## Identifying one of the crystals that contain copper with a specified formation energy

This entry records a search among 10 crystals that contain copper for one with a formation energy of -1.43 eV/atom, to within 0.06 eV/atom. Candidates are calculated one after another using PBE in VASP 6.6.1.

For each candidate, the mean nearest-neighbour distance is available from earlier work and is summarised here.

| candidate | structure | mean nearest-neighbour distance (Å) |
|---|---|---|
| MgZn2CuO4 | Cm | 1.983 |
| AlGaCu2S4 | P-3m1 | 2.222 |
| YCu | Pnma | 2.764 |
| ZnCuSn2O6 | R3 | 2.065 |
| BaGaCuF6 | P312 | 2.051 |
| Ni4CuAgSn2 | P4/mmm | 2.616 |
| Al3CuAg | R3m | 2.706 |
| MgCuO2 | Pm | 1.953 |
| Zn2CuO3 | Imm2 | 1.980 |
| Al2Cu5Pt | R-3m | 2.504 |

Among crystals that contain copper, a larger mean nearest-neighbour distance has in earlier results mostly gone with a higher formation energy, and the selection is made accordingly.

For ZnCuSn2O6, the first candidate, the calculation gave -1.29 eV/atom.

Too high. Following the rule of thumb, MgZn2CuO4 was chosen next for its smaller mean nearest-neighbour distance of 1.983 Å, and it gave -1.45 eV/atom.

The result matches the target of -1.43 eV/atom, so this is the crystal that was looked for. The search took two runs.